# Which of the films that contain selenium has the wanted ionisation energy

This search covers 11 films that contain selenium. The target ionisation energy is 5.056 eV, with a tolerance of 0.040 eV. One candidate at a time is calculated with PBE, using GPAW 26.7.0. All structures had already been relaxed with PBEsol. This is a different method from the one used for the values.

For each candidate, earlier calculations provide the band gap. The table collects these values.

| candidate | crystal structure | film | band gap (eV) |
|---|---|---|---|
| Ge3Sn2Te3Se2(010) | Cm | 8.3 Å | 0.6 |
| Bi3SbTe3Se3(010) | Cm | 4.2 Å | 1.3 |
| OsSbSe(100) | P2_1/c | 11.7 Å | 0.2 |
| Sb4Te5Se(010) | C2/m | 8.5 Å | 0.6 |
| Ta3P3Se2O13(100) | – | 10 Å, Se at the surface | 0.7 |
| BiSbSe3(010) | Cc | 11.2 Å | 0.9 |
| BeCdSeS(11-20) | R3m | 3.9 Å | 2.8 |
| GeSe2(110) | I-42d | 8.2 Å | 1.4 |
| Zn2CdSe3(10-10) | P6_3mc | 10.6 Å | 1.4 |
| Cd2TeSe(11-20) | P3m1 | 8.9 Å | 1.6 |
| CdSe(10-10) | – | 15 Å, Se at the surface | 1.1 |

For films that contain selenium, earlier results link band gap and ionisation energy. When the band gap is larger, the ionisation energy is mostly higher as well. This guides the search. The first candidate is CdSe(10-10). Its ionisation energy comes out at 5.648 eV. The result is too high. The search moves to a smaller band gap. The next candidate is Ge3Sn2Te3Se2(010), at 0.6 eV. It yields 4.396 eV. The last two results define a straight line. That line reaches the target at a band gap of about 0.9 eV. Of the candidates left, BiSbSe3(010) is nearest (0.9 eV). It yields 4.656 eV. The closest result of the search was 4.656 eV, found for BiSbSe3(010). By the guiding rule and the values obtained, the wanted band gap lies between 0.9 eV and 1.1 eV. None of the untried candidates reaches that range. The search ends at this point.